**The volume per atom of Mo2C (CdI2 type) as a function of biaxial strain in the (10-10) plane, and where it hits the target**

Target: a volume per atom of 12.2 Å³ for Mo2C (CdI2 type), with a tolerance of 0.1 Å³. The setting to vary is the biaxial strain in the (10-10) plane, and the calculations use r2SCAN in the unnamed plane-wave code. We can only run the calculations at -1.5, -0.75, 0, +0.75 and +1.5 %.

The first run, at 0 %, gives 12.5 Å³. Because stretching a crystal usually gives it more volume and the current value is too high, the next setting to try is −0.75 %. This yields 12.4 Å³.

A straight line through the last two runs reaches the target at about −2.25 %. The nearest available setting is −1.5 %, which gives 12.2 Å³. That result is close enough to the target of 12.2 Å³, and we stop after three runs.

All runs so far are collected in the following table, in chronological order.

```
strain (%)  volume per atom (Å³)
0                           12.5
−0.75                       12.4
−1.5                        12.2
```